Searching among crystals of space group R3 for a target elastic constant C44

To find a crystal with an elastic constant C44 of 47 GPa, within 4 GPa, among 13 crystals of space group R3, the candidates are calculated successively with MACE-MPA-0+D3(BJ) in MACE 0.3.16. For each candidate, the mean nearest-neighbour distance has been determined in earlier calculations. These values are collected below.

```
candidate,mean nearest-neighbour distance (Å)
Si3Ge3N8,1.77
ScBi3O6,2.21
HfZnCdGeO6,1.97
Mg2GeSnO6,1.96
Li2HfTeO6,1.96
LuAlGa2O6,1.94
AlFeBi2O6,2.02
Li2SnTeO6,1.96
Cr2SiGeTe6,2.56
LaSc2RuO6,2.07
BiSbI6,3.04
Al3InO6,1.90
Cd2SiSnO6,1.93
```

Among crystals of space group R3, a larger mean nearest-neighbour distance has in earlier results mostly gone together with a lower elastic constant C44. The search draws on this tendency.

1. The first calculation, for LuAlGa2O6, gives an elastic constant C44 of 81 GPa.
2. To lower the result, the search moves to a larger mean nearest-neighbour distance, selecting ScBi3O6 (2.21 Å). The value obtained is 33 GPa.
3. The last two results, joined by a straight line, point to a mean nearest-neighbour distance of about 2.13 Å. This is best matched among the remaining candidates by LaSc2RuO6 (2.07 Å), for which the value is 46 GPa.

The result matches the target of 47 GPa, so this crystal is the one sought.